We want to find, among 10 crystals that contain molybdenum, one whose shear modulus is 101.8 GPa to within 1.0 GPa. Each candidate is calculated in turn with SevenNet-0 in SevenNet.

For each candidate the formation energy is already known from earlier calculations. These values are collected below.

\begin{tabular}{lrr}
\hline
candidate & structure & formation energy (eV/atom) \\
\hline
TaMo & CsCl type & -0.2992 \\
TaNbMoP3 & R3 & -0.8242 \\
TiMoSi & P-62m & -0.7462 \\
TaWMoP3 & P3m1 & -0.6581 \\
TiMoB2 & I4\_1md & -0.8855 \\
Mo2Si3Ge & Amm2 & -0.4634 \\
NbCo6Mo & P-6m2 & -0.1416 \\
AlRu2Mo & P4/mmm & -0.4277 \\
TiNiWMo & F-43m & -0.2218 \\
VMoSi4 & C2/m & -0.4999 \\
\hline
\end{tabular}

Since earlier results for crystals that contain molybdenum show that a higher formation energy mostly goes with a lower shear modulus, this trend serves as a guide in the search.

The search opens with VMoSi4, whose shear modulus is 72.0 GPa. The result is too low. Following the rule of thumb, we pick TiMoB2, which has a lower formation energy of -0.8855 eV/atom, and obtain 101.2 GPa. It matches the target of 101.8 GPa, and the search stops with this crystal.